Question: which of the 14 crystals that contain silicon has a minimum direct gap of 1.55 eV, within 0.20 eV? I calculate the minimum direct gap with G0W0@PBEsol in VASP, one candidate at a time. The geometries come from an earlier relaxation with r2SCAN.

Known mean atomic mass of each candidate:

| candidate | mean atomic mass (u) |
|---|---|
| SiGe (P3m1) | 50.4 |
| ZrSiC2 (P6_3mc) | 35.8 |
| Si3Ge2SnN8 (Cc) | 32.9 |
| ZrSiO4 (Cmmm) | 30.6 |
| AgSiBO4 (I-4) | 30.1 |
| SiGe (zinc blende) | 50.4 |
| Si5Ge3 (Cmm2) | 44.8 |
| TaIrSi (half-Heusler) | 133.8 |
| SiS2 (C222_1) | 30.7 |
| Mg2Si (antifluorite) | 25.6 |
| Si9Pb (I-4) | 46.0 |
| SiGeO4 (Cmmm) | 27.5 |
| SiO2 (rutile) | 20.0 |
| SnSiO4 (Pc) | 35.1 |

In earlier results for crystals that contain silicon, mean atomic masses and minimum direct gaps mostly move in opposite directions, a higher mean atomic mass with a smaller minimum direct gap. That guides which candidate I try.

1. I begin with Si3Ge2SnN8 and get 4.32 eV.
2. The result is too high. Next is SiGe (P3m1), with a mean atomic mass of 50.4 u, which is higher. It gives 0.88 eV.
3. Drawing a straight line through the last two points, I expect the target near a mean atomic mass of 47.0 u. I take Si9Pb (46.0 u) and get 1.46 eV.

This is the crystal I was looking for, and the search ends after three runs.